A search among crystals of space group R3 that contain oxygen for a chosen effective electron mass

Which of 11 crystals of space group R3 that contain oxygen has an effective electron mass of 0.29 mₑ, within 0.01 mₑ? We calculate the effective electron mass with PBE in SIESTA, one candidate at a time.

From earlier calculations we already know the minimum direct gap of every candidate, as the following table shows.

```
candidate  minimum direct gap (eV)
YAlGa2O6                       3.4
ScGa3O6                        3.0
YScAlInO6                      3.8
LiTa2AgO6                      2.4
LaYAlGaO6                      4.5
ScAl2GaO6                      4.3
HfZn2PbO6                      1.5
TiCd2SnO6                      2.1
ScGaIn2O6                      2.3
Al2CdGeO6                      2.5
ScAlIn2O6                      2.3
```

For crystals of space group R3 that contain oxygen, earlier results suggest that the effective electron mass is mostly larger where the minimum direct gap is larger. We use this as a guide. The search begins with YAlGa2O6, for which the effective electron mass is 0.33 mₑ. This is too high, so we move to a crystal with a smaller minimum direct gap: Al2CdGeO6, with 2.5 eV. It gives 0.28 mₑ. This matches the target of 0.29 mₑ within the tolerance, so this crystal is the one we were looking for, found after two runs.